Target: a mean nearest-neighbour distance of 2.019 Å for LiF (rock salt), within 0.030 Å. To get there, the share of F replaced by Cl is changed and each run is calculated in the unnamed code with PBEsol. Calculations are limited to 0, 25, 50, 75 and 100 %.

Starting at 75 %, the calculation gives 2.443 Å.

The value is above the target. To learn the direction, 50 % is tried next and gives 2.298 Å.

The last two runs, joined by a straight line, put the target near 2 %. Next is 0 %, the nearest available, with 2.004 Å.

Close enough to 2.019 Å. Stopped after three runs.